At which share of Ag replaced by Na does the band gap of KAg3Se2 (C2/m) come to 0.993 eV, within 0.020 eV? We determine this with PBE in VASP. The available settings are 0, 33.3, 50, 83.3 and 100 %, and no others.

We start at 100 % and obtain 1.489 eV.
A first result above the target at the outermost setting leaves only one direction open. The search therefore turns to 50 % and finds 0.947 eV.
The runs at 50 % and 100 % enclose the target. A run at 83.3 %, between them, yields 1.003 eV.
The value falls within the tolerance, and the search concludes here.
An interpolation between the runs places exactly 0.993 eV at about 77.4 %.